This section searches 15 crystals of two elements for a mean nearest-neighbour distance of 2.362 Å, with a tolerance of 0.040 Å. Each candidate is calculated in turn with PBEsol using GPAW.

Each candidate's mean atomic mass is known in advance and appears in the following table.

| candidate | structure | mean atomic mass (u) |
|---|---|---|
| Al5Co | P4/mmm | 32.3 |
| PbAs | WC type | 141.1 |
| Al4Co3 | Cm | 40.7 |
| Cs2Se | P6_3/mmc | 114.9 |
| SiTe2 | I-42d | 94.4 |
| TaGa | P4/mmm | 125.3 |
| Ag7Pd | Pmm2 | 107.7 |
| RbCl | CsCl type | 60.5 |
| HfCo | CsCl type | 118.7 |
| Si5Sn3 | I-42m | 62.1 |
| Si11C | Cm | 26.7 |
| MoAs | WC type | 85.4 |
| Li3Au | Fm-3m | 54.4 |
| V3Si | Fm-3m | 45.2 |
| CeO | rock salt | 78.1 |

For crystals of two elements, earlier results indicate that the mean atomic mass and the mean nearest-neighbour distance mostly rise together: a higher mean atomic mass tends to accompany a larger mean nearest-neighbour distance. The choice of candidates follows this. For SiTe2, the first candidate, the calculation gives 2.523 Å. This result is too high, so the next candidate has a lower mean atomic mass: MoAs, with 85.4 u. It gives 2.536 Å. Against the rule of thumb, the result for MoAs lies further from the target. The mean atomic mass alone does not determine the outcome, so the search proceeds. Because the result is too high, Si5Sn3 is calculated next. Its mean atomic mass of 62.1 u is lower, and it yields 2.588 Å. The result for Si5Sn3 moved away from the target, against the rule of thumb, so the mean atomic mass does not account for everything. The search continues. Because the result is too high, Al4Co3 is calculated next. Its mean atomic mass of 40.7 u is lower, and it yields 2.389 Å. With this result the search for a crystal matching 2.362 Å is complete.